Finding the pressure that gives BAs (zinc blende) a chosen lattice parameter a

Using GFN1-xTB in tblite, we search for the pressure at which the lattice parameter a of BAs (zinc blende) comes to 4.657 Å, allowing a deviation of 0.005 Å. The setting must come from the list 0, 3, 6 and 12 GPa, as these are the only values at which a run is possible.

We start the search at 0 GPa, which gives 4.710 Å.

The value so far is too high. Since pressure usually shortens the lattice parameters, the next run moves to 6 GPa, which gives 4.655 Å.

The value falls within the tolerance, which concludes the search.

The runs, interpolated, give 4.657 Å exactly at about 5.78 GPa.